**Selecting from crystals of space group P-43m by Young's modulus**

This search aims to identify, among 11 crystals of space group P-43m, one whose Young's modulus equals 166.8 GPa within 20.0 GPa. The Young's modulus of each candidate is computed individually with PBEsol in Quantum ESPRESSO 7.5.

The mean nearest-neighbour distance of each candidate is known from earlier calculations and is listed below.

| candidate | mean nearest-neighbour distance (Å) |
|---|---|
| Al4SbAs3 | 2.50 |
| GaB3N4 | 1.65 |
| Hg4Te3Se | 2.74 |
| GaIn3P4 | 2.44 |
| B4P3N | 1.78 |
| GaIn3N4 | 2.04 |
| Si3P4 | 2.28 |
| Hg4Te3S | 2.68 |
| ZnHg3S4 | 2.41 |
| Cd3HgSe4 | 2.64 |
| GaIn3As4 | 2.54 |

In earlier results for crystals of space group P-43m, the mean nearest-neighbour distances and Young's moduli mostly move in opposite directions: a larger mean nearest-neighbour distance goes with a lower Young's modulus. The search draws on this.

The first candidate is B4P3N, with a calculated Young's modulus of 421.3 GPa. Because the result lies above the target, the choice falls on a crystal with a larger mean nearest-neighbour distance, namely Si3P4 (2.28 Å). The calculated value is 134.3 GPa. As the value is too low, a candidate with a smaller mean nearest-neighbour distance is selected, namely GaIn3N4, with 2.04 Å. Its result is 161.6 GPa. The result matches the target of 166.8 GPa within the tolerance, so this crystal is the one sought, found after three runs.